Among 8 crystals of space group P-42m, we search for a band gap of 1.48 eV, with a tolerance of 0.04 eV. The band gap is calculated for one candidate after another, with PBEsol in SIESTA 5.4.2.

We already have the volume per atom for each candidate from earlier calculations. Here they are.

```
candidate,volume per atom (Å³)
HfGe3O8,9.96
Y2GaInN4,15.71
Mg3Cd3As4,24.78
AlGa2InAs4,24.39
LiVCu2S4,20.99
ZnCdHg2Te4,32.18
Mg3Cd3Sb4,29.86
Si6SnPb,24.05
```

The choice was guided by earlier results for crystals of space group P-42m. In that group, those with a larger volume per atom mostly have a smaller band gap.

1. The first candidate is ZnCdHg2Te4. Its band gap comes out as 0.28 eV.
2. The result is below the target. The next candidate should have a smaller volume per atom. We choose Y2GaInN4, at 15.71 Å³. It gives 0.43 eV.
3. This is too low. So we pick a crystal with a smaller volume per atom: HfGe3O8, with 9.96 Å³. It gives 1.46 eV.

That matches the target of 1.48 eV within the tolerance. The search ends with this crystal.